Screening crystals that contain aluminium for a target formation energy

The task is to find, among 15 crystals that contain aluminium, a crystal whose formation energy is −1.0715 eV/atom, with a tolerance of 0.0400 eV/atom. Each candidate is calculated in turn using PET-OMat-S+D3(BJ) in UPET.

The table below lists the mean nearest-neighbour distance of each candidate, taken from earlier calculations.

| candidate | mean nearest-neighbour distance (Å) |
|---|---|
| Sc2AlInN4 (P4/mmm) | 2.1024 |
| Al2Ga5InSb8 (Cm) | 2.6669 |
| SrAlGeH (P3m1) | 2.1200 |
| Al2GaP2N (I-4m2) | 2.1539 |
| Al3Ga5Te8 (P3m1) | 2.5776 |
| Sr6AlInN6 (P-6) | 2.2337 |
| AlGa2SbAs2 (P1) | 2.4874 |
| YAlInN3 (P2_1) | 2.0004 |
| Al3Ga2SbAs4 (R3m) | 2.4742 |
| Al2InBAs4 (Pm) | 2.3004 |
| ScAlGaN3 (P3m1) | 2.1050 |
| Al2InSbAs2 (Imm2) | 2.5232 |
| Al2Ga4Se3S3 (Cm) | 2.3647 |
| Al4Sb3As (P-43m) | 2.5609 |
| YAlSe3 (R-3c) | 2.5730 |

For crystals that contain aluminium, previous results indicate that the formation energy is mostly higher where the mean nearest-neighbour distance is larger. The search makes use of this when choosing the next crystal. The first candidate is Al2InBAs4, whose formation energy comes out as −0.1131 eV/atom. The result is above the target. We therefore move to a smaller mean nearest-neighbour distance and take YAlInN3 (2.0004 Å), which gives −1.0701 eV/atom. That matches the target, −1.0715 eV/atom, and the search ends here.